# Screening crystals that contain titanium for a chosen density

Which of these 11 crystals that contain titanium has a density of 6.051 g/cm³, within 0.200 g/cm³? We calculate the density one candidate at a time with PBEsol in VASP 6.6.1.

Here is the mean atomic mass of every candidate, which we know beforehand.

| candidate | structure | mean atomic mass (u) |
|---|---|---|
| TiO2 | P3_221 | 27 |
| TiCrCO | Cm | 32 |
| Ti2VFe3 | P-3m1 | 52 |
| TiNbAlO6 | P4_2nm | 29 |
| ZrTiAl6 | P4/nmm | 38 |
| TiTa2NbSi4 | Pmm2 | 77 |
| Gd2TiN3 | Immm | 67 |
| TiTaVB3 | Imm2 | 52 |
| TiNiSi2Ge2 | C2 | 51 |
| Ti2MnNi3O8 | R-3m | 32 |
| TiRh | CsCl type | 75 |

For crystals that contain titanium, earlier results point to a pattern: when the mean atomic mass is higher, the density is mostly higher as well. We choose candidates with that in mind. Starting with TiCrCO, we get 5.689 g/cm³. Too low. We move to a higher mean atomic mass and take ZrTiAl6, with 38 u, which gives 3.836 g/cm³. Against the rule of thumb, ZrTiAl6 landed further from the target. The mean atomic mass clearly is not the whole story, so we keep going. Since that is too low, we choose Ti2VFe3, with a higher mean atomic mass of 52 u, and obtain 7.236 g/cm³. The linear estimate from the last two results is a mean atomic mass of about 47 u. Of those left, TiNiSi2Ge2 is nearest at 51 u: 6.049 g/cm³. The search stops with this crystal, since it is the one we were looking for.